For Zn (hcp), the share of Zn replaced by Mg is sought at which the density comes to 2.658 g/cm³, with a tolerance of 0.300 g/cm³. The runs are PBEsol calculations performed in GPAW. Calculations can be carried out only at 0, 33.3, 50, 83.3 and 100 %.

A first calculation at 100 % gives 1.802 g/cm³. The search began at an extreme of the available settings. The value obtained there was too low, which leaves only settings on one side. Of these, 83.3 % is taken next and gives 2.525 g/cm³. Since this is within the tolerance, the search terminates here, having required two runs.